Among 11 films with (11-20) faces that contain carbon, which has an electron affinity of 4.2 eV? We accept a deviation of 0.1 eV. The electron affinity comes from PBE calculations in VASP 6.6.1, one candidate at a time. From earlier calculations, the candidates have these band gaps:

| candidate | crystal structure | film | band gap (eV) |
|---|---|---|---|
| Al2Ga2C3(11-20) | R-3m | 5.0 Å | 0.298 |
| LiBC(11-20) | P6_3/mmc | 6.9 Å | 1.082 |
| Si4Ge2SnC3(11-20) | R3m | 3.5 Å | 0.592 |
| GeSn2C(11-20) | R3m | 6.0 Å | 0.170 |
| SiPbC2(11-20) | R3m | 6.8 Å | 0.182 |
| Si3Ge4C(11-20) | P3m1 | 7.6 Å | 0.309 |
| Rb2PdC2(11-20) | P-3m1 | 8.2 Å | 0.736 |
| SrHfCO(11-20) | R3m | 5.2 Å | 0.389 |
| Rb4AuIrC4(11-20) | P-3m1 | 11.0 Å | 0.501 |
| Sc2SeC(11-20) | R-3m | 7.0 Å | 0.741 |
| SiC(11-20) | wurtzite | 6.2 Å, H-capped | 3.429 |

A guide for films with (11-20) faces that contain carbon: when the band gap is larger, the electron affinity is mostly smaller. Earlier results show this.

Starting with Rb2PdC2(11-20), we obtain 1.9 eV. The value is too low. Next comes SiPbC2(11-20), whose band gap is smaller, at 0.182 eV. It gives 3.6 eV. That is too low. So we take a crystal with a smaller band gap: GeSn2C(11-20), at 0.170 eV. It gives 4.2 eV. GeSn2C(11-20) gives 4.2 eV, close enough to 4.2 eV. The search ends after three runs.